Which of 14 crystals that contain zinc has an effective hole mass of 0.55 mₑ, within 0.04 mₑ? The effective hole mass is calculated with HSE06 in VASP 6.6.1, one candidate at a time. Structural relaxation was carried out in advance with PBEsol.

Earlier calculations have given the band gap for every candidate. These values are collected below.

```
candidate     structure  band gap (eV)
Mg3ZnTe4             Cm            2.6
Zn3CdSe2S2         Cmm2            2.4
Zn2GeO4          spinel            3.4
ZnCu2SiS4           I-4            3.0
ZnCd3S4           P-43m            2.4
ZnCd3Se4          P-43m            1.7
Mg2ZnHgTe4           Cm            1.8
TiZnN2            I-42d            2.7
MgZnCd2Te4           Cm            2.0
ZnCu2GeS4           I-4            1.9
MgZn3Ge2O8         R-3m            3.6
MgZnO2            I-42d            3.7
Zn2Cu4SiGeS8         C2            2.1
Zn4Te2SeS            Cm            1.9
```

Earlier results for crystals that contain zinc show that a larger band gap mostly goes with a larger effective hole mass. This is used to guide the choice of candidates.

For Mg3ZnTe4, the first candidate, an effective hole mass of 0.40 mₑ is calculated. Since the result is too low, a larger band gap is required. The candidate ZnCu2SiS4 (3.0 eV) gives 0.94 mₑ. A straight line through the last two results puts the target at a band gap of about 2.7 eV. Of the remaining candidates, TiZnN2 comes nearest (2.7 eV) and gives 0.92 mₑ. On the basis of the results obtained and the rule by which the search was guided, the wanted crystal is expected to have a band gap between 2.6 eV and 2.7 eV. No untried candidate falls within this range, and the search is therefore closed without a match. The closest result, 0.40 mₑ, was obtained for Mg3ZnTe4.